**Searching among crystals of three elements for a target effective hole mass**

Which of 10 crystals of three elements has an effective hole mass of 0.527 mₑ, within 0.060 mₑ? To answer this, the effective hole mass was calculated one candidate at a time using PBEsol in VASP 6.6.1.

The table below gives the minimum direct gap for each candidate, taken from earlier calculations.

```
candidate,minimum direct gap (eV)
HfGaAu (half-Heusler),0.86
Li8GeO6 (P6_3cm),3.62
GaAlN2 (Pmc2_1),2.98
HfGe3O8 (C2/m),1.97
Cs2HfS3 (P2_1/m),1.45
Mg3ZnO4 (Cm),2.35
Ba2PI (R-3m),1.12
Ba3GeS4 (Pm-3m),1.36
SnSeS (I2_12_12_1),1.35
Na4HgAs2 (R-3m),0.69
```

Previous results for crystals of three elements reveal a tendency for a larger minimum direct gap to accompany a larger effective hole mass, and the candidates were chosen with this in mind.

The first candidate is HfGe3O8, whose effective hole mass comes out as 1.489 mₑ. The result is too high, which points to a smaller minimum direct gap. The next candidate is therefore Na4HgAs2, with a minimum direct gap of 0.69 eV, and it gives 0.583 mₑ. As this falls within the allowed deviation from 0.527 mₑ, this crystal is the one that was sought, and the search stopped here.